**Selection from crystals with the Heusler structure that contain tin by density of states near the Fermi level**

It was to be found which of 8 crystals with the Heusler structure that contain tin reaches a density of states near the Fermi level of 0.523 states/eV per atom, within 0.009 states/eV per atom. For this, the candidates were calculated one at a time with r2SCAN+rVV10, using the unnamed code.

From earlier calculations, the following values of mean nearest-neighbour distance are available for the candidates:

```
candidate,mean nearest-neighbour distance (Å)
MnNi2Sn,2.60
NiPd2Sn,2.68
AgPd2Sn,2.78
MnAg2Sn,2.87
LiPd2Sn,2.71
MnRh2Sn,2.70
AuPd2Sn,2.78
NiCu2Sn,2.59
```

Among crystals with the Heusler structure that contain tin, earlier results indicate that the density of states near the Fermi level is mostly lower where the mean nearest-neighbour distance is larger. This served as a guide in the search.

The first candidate taken was AuPd2Sn, and its density of states near the Fermi level came out as 0.357 states/eV per atom.

To bring the result up, MnNi2Sn was taken next, as its mean nearest-neighbour distance of 2.60 Å is smaller. It gave 0.519 states/eV per atom.

With this value the target of 0.523 states/eV per atom is reached within the tolerance, and this crystal was taken as the answer after two runs.